### A screen of crystals of three elements for a chosen effective electron mass

The aim is to find, among 13 crystals of three elements, a crystal with an effective electron mass of 1.68 mₑ, accepted within 0.09 mₑ. Each candidate is calculated separately with TPSS, using VASP 6.6.1. Before these calculations, the structures had been relaxed with a different method, PBEsol.

The following table gives the band gap of the candidates, as obtained in earlier calculations.

| candidate | band gap (eV) |
|---|---|
| Ge3SnS4 (Cm) | 0.323 |
| AlInP2 (P3m1) | 1.565 |
| MoTeO6 (I4/m) | 0.933 |
| SnTeO4 (Cmmm) | 0.645 |
| Zn3CdS4 (P3m1) | 1.830 |
| MnCuO2 (P-1) | 0.772 |
| ZrGeO4 (P-4m2) | 1.245 |
| Al3In2P5 (R3m) | 1.155 |
| LiClO3 (P2_1/m) | 5.310 |
| Zr3SnO8 (R-3) | 3.498 |
| MgWO4 (I4_1/amd) | 4.507 |
| ScAl3O6 (R3) | 5.372 |
| ZnCdSe2 (P3m1) | 0.977 |

Previous results for crystals of three elements point to a common trend, in which candidates with a larger band gap mostly have a larger effective electron mass. This trend is used to pick the next candidate.

For the first candidate, Ge3SnS4, the calculation gives 0.19 mₑ.

To bring the value up, the next candidate should have a larger band gap. The choice is Zr3SnO8, at 3.498 eV, which gives 0.86 mₑ.

Since the value is too low, a candidate with a larger band gap is chosen next. This is LiClO3, whose band gap is 5.310 eV, and its result is 3.60 mₑ.

The last two results, joined by a straight line, meet the target at a band gap of about 4.040 eV. Of the remaining crystals, MgWO4 (4.507 eV) is closest. It gives 1.65 mₑ.

That meets the target of 1.68 mₑ within the tolerance, and the search stops after four runs.